## Selecting from crystals that contain antimony by density

We searched 11 crystals that contain antimony for one with a density of 5.7 g/cm³, within 0.1 g/cm³. Each candidate was calculated in turn with LDA in CP2K 2026.2. The table lists the mean atomic mass of each candidate, which was already known.

| candidate | mean atomic mass (u) |
|---|---|
| Bi2Sb2Te3S3 (R3m) | 114 |
| Sb2S3 (P-3m1) | 68 |
| BiSbI (Cm) | 153 |
| FeSbAs (Pmn2_1) | 84 |
| GeBiSbSe4 (R3m) | 103 |
| GaB2SbAs2 (P3m1) | 60 |
| CuSbI2F2 (P4mm) | 80 |
| BiSb3Te6 (Pm) | 134 |
| Pb3Sb (Pmmm) | 186 |
| SnBiSbSe4 (I-4m2) | 109 |
| AlGa4InSb6 (P3m1) | 96 |

Among crystals that contain antimony, a higher mean atomic mass mostly goes with a higher density, according to earlier results. This trend guided the search. We began with BiSbI, which gives 7.4 g/cm³. The result exceeds the target. Bi2Sb2Te3S3, with its lower mean atomic mass of 114 u, gives 6.8 g/cm³. To lower the result, we chose FeSbAs, whose mean atomic mass is lower (84 u). This gives 8.3 g/cm³. The result for FeSbAs runs against the expected trend. So the mean atomic mass does not fully determine the outcome. To lower the result, we chose GaB2SbAs2, whose mean atomic mass is lower (60 u). This gives 5.7 g/cm³. GaB2SbAs2 meets the target with 5.7 g/cm³, after four runs.